Search for a specific band gap among crystals of space group R3

The question is which of 12 crystals of space group R3 has a band gap of 2.7 eV, within 0.1 eV. The band gap was calculated for one candidate at a time, with PBE in Quantum ESPRESSO. The crystal structures had been relaxed with PBEsol before these calculations.

Each candidate's mean atomic mass, which was available beforehand, is given below.

| candidate | mean atomic mass (u) |
|---|---|
| Pd4Si3Ge | 73 |
| ZnCd5S6 | 68 |
| AlGaIn2Se6 | 80 |
| Mg2SiSnO6 | 29 |
| LiTi2BiO6 | 41 |
| Co4Si3Ge | 49 |
| ScAl2InO6 | 31 |
| TaNbAg2O6 | 59 |
| ZnCd5Se6 | 92 |
| Mn2FeAuO6 | 46 |
| ZnCd5Te6 | 116 |
| AlGa3Se6 | 71 |

The choice of the next candidate is guided by earlier results for crystals of space group R3, in which a higher mean atomic mass mostly coincided with a smaller band gap. Starting with Mn2FeAuO6, the result is 0.0 eV. That is too low, so the next candidate should have a lower mean atomic mass: Mg2SiSnO6, at 29 u. It gave 3.3 eV. A linear estimate from the last two points places the target near a mean atomic mass of 32 u. The closest remaining candidate is ScAl2InO6, at 31 u, which yielded 3.5 eV. Contrary to the expected trend, ScAl2InO6 took the result further from the target. The mean atomic mass alone does not decide the outcome. Since the result is above the target, I chose a crystal with a higher mean atomic mass, namely LiTi2BiO6 (41 u), which gave 2.7 eV. This crystal is therefore the one that was sought.